Out of 12 crystals that contain osmium, the goal is one with a Young's modulus of 193.67 GPa, within 10.00 GPa. Candidates are calculated one after another with PET-OMat-S in UPET.

For each candidate, the volume per atom is known from earlier work. The table lists them.

```
candidate             volume per atom (Å³)
NbOs2 (cubic Laves)                   16.3
LiAgOs2O6 (R32)                       11.0
VOsSb (half-Heusler)                  18.8
CoOsSb4 (P2/m)                        21.3
RuOs3P8 (C2/m)                        14.9
RuOsB4 (Pmm2)                          9.2
HfTiOs2As2 (Amm2)                     16.0
Ru3OsAs8 (C2/m)                       17.2
ZrMnOsW (I-4m2)                       15.6
RbOs2S6 (Fd-3m)                       25.0
LaOs3Si2 (P6/mmm)                     17.1
Fe6RuOsC8 (R3)                         8.9
```

Among crystals that contain osmium, a larger volume per atom has mostly gone together with a lower Young's modulus in earlier results, and we can use that to pick candidates.

For RuOsB4, the first one tried, the Young's modulus is 428.73 GPa.

The result is above the target, so I moved to a crystal with a larger volume per atom, namely CoOsSb4 (21.3 Å³). That gives 176.41 GPa.

A linear estimate from the last two results suggests a volume per atom of about 20.5 Å³. Among those left, VOsSb is closest with 18.8 Å³. Its result is 70.79 GPa.

So VOsSb didn't follow the trend. Its result is further off, and the volume per atom is evidently not all that counts. We are below the target, so I chose LiAgOs2O6, which has a smaller volume per atom (11.0 Å³). The calculation gives 187.79 GPa.

So this crystal is the one, found after four runs.